A search over biaxial strain in the (0001) plane for a target density in InN (wurtzite)

The question is at which biaxial strain in the (0001) plane the density of InN (wurtzite) reaches 6.815 g/cm³, within 0.010 g/cm³. We answer it with PBEsol calculations in VASP. Keep in mind that calculations are possible at 0, +1, +2 and +3 % and at no other settings.

Run 1 is made at 0 %. Result: 6.901 g/cm³. Known from physics: stretching a crystal usually lowers its density. With the current value too high, the search moves to +2 % and obtains 6.743 g/cm³.

The last two runs, joined by a straight line, point to roughly +1.1 %. At +1 %, the nearest setting available, the result is 6.821 g/cm³. The result is within the tolerance, which completes the search. In total we made three runs.